HSE06@PBE calculations in GPAW 26.7.0, one candidate at a time, are used to find which of 11 crystals of space group P31m that contain nitrogen reaches a minimum direct gap of 4.3 eV within 0.1 eV. Geometries come from an earlier relaxation with PBEsol.

Already known for all candidates is the mean atomic mass, shown below.

\begin{tabular}{lr}
\hline
candidate & mean atomic mass (u) \\
\hline
Ga6AsN5 & 46.94 \\
Al3Ga2BN6 & 26.27 \\
Al2Ga3InN6 & 38.50 \\
Y5AlN6 & 46.30 \\
Y2Ga3InN6 & 48.82 \\
Al5InN6 & 27.81 \\
Y3AlIn2N6 & 50.62 \\
AlGa5N6 & 38.30 \\
AlIn5N6 & 57.09 \\
AlGa3In2N6 & 45.82 \\
Al2In3BN6 & 41.11 \\
\hline
\end{tabular}

Earlier results for crystals of space group P31m that contain nitrogen show that a higher mean atomic mass mostly goes with a smaller minimum direct gap, which guides the choice.

The first candidate, Y3AlIn2N6, gives 2.0 eV.

Since the value lies below the target, we turn to Al3Ga2BN6, whose mean atomic mass is lower at 26.27 u. It gives 4.8 eV.

A straight line through the last two results puts the target at a mean atomic mass of about 30.62 u. Of the remaining candidates, Al5InN6 (27.81 u) comes nearest and gives 4.3 eV.

This crystal meets the target of 4.3 eV, ending the search after three runs.